**Finding a given density of states near the Fermi level among films that contain titanium**

Candidates: 11 films that contain titanium. Target density of states near the Fermi level 0.95 states/eV per atom ± 0.03 states/eV per atom. One calculation per candidate, PBE, CP2K.

Candidates with their mean nearest-neighbour distance, as calculated before:

| candidate | crystal structure | film | mean nearest-neighbour distance (Å) |
|---|---|---|---|
| TiGe2(001) | Fddd | 8.7 Å | 2.646 |
| TiAl2(010) | Cmmm | 6.0 Å | 2.741 |
| HfTiSi2(010) | Pmn2_1 | 19.9 Å | 2.518 |
| TiIrO4(010) | P2_1/c | 9.7 Å | 1.911 |
| TiC(001) | rock salt | 4.3 Å | 2.098 |
| ZrTi2(10-10) | P6/mmm | 12.1 Å | 2.763 |
| TiWN2(10-10) | P-3m1 | 4.9 Å | 2.047 |
| Ti3VSi2(100) | – | 10 Å, V at the surface | 2.333 |
| TiAl(101) | P4/mmm | 13.9 Å | 2.785 |
| Ti2NbCN2(001) | Immm | 13.7 Å | 2.110 |
| Ti2Zn(001) | I4/mmm | 21.4 Å | 2.766 |

For films that contain titanium, earlier results give a trend: where the mean nearest-neighbour distance is larger, the density of states near the Fermi level is mostly higher. The choice of candidates follows this. The first candidate, TiWN2(10-10), gives 0.52 states/eV per atom. This is too low, so the next candidate has a larger mean nearest-neighbour distance: Ti3VSi2(100), with 2.333 Å. It gives 0.96 states/eV per atom. This is the crystal sought. Search closed.